We seek, among 9 films that contain copper, a crystal whose net spin moment per atom is 0.550 μB to within 0.020 μB. Each candidate is calculated in turn using PBEsol in FLEUR MaX-R8.1. Values of density of states near the Fermi level for the candidates, known from earlier calculations, are given in the table.

```
candidate,crystal structure,film,DOS within 0.2 eV of the Fermi level (states/eV per atom)
Co2Cu(001),P2/m,18.2 Å,1.08
FeNi2Cu(001),–,"9 Å, Cu at the surface",0.89
Ni3Cu2Pt(11-20),–,"7 Å, Pt at the surface",1.30
ZrTiCu(001),–,"11 Å, Ti at the surface",1.05
Ni3Cu2Ru(11-20),–,"7 Å, Ru at the surface",1.27
CoCu2(001),I4/mmm,16.5 Å,0.86
CoCu(0001),–,"8 Å, Cu at the surface",0.53
CoNi2Cu2Rh(100),–,"12 Å, Rh at the surface",1.11
NiCu(001),–,"8 Å, Cu at the surface",1.23
```

The choice is guided by a trend seen in earlier results for films that contain copper: a higher density of states near the Fermi level mostly comes with a smaller net spin moment per atom. For CoCu(0001), the first candidate, the calculation gives 0.794 μB. The result exceeds the target. We therefore choose CoCu2(001), whose density of states near the Fermi level is higher (0.86 states/eV per atom), and obtain 0.541 μB. This crystal is the one sought, and the search ends.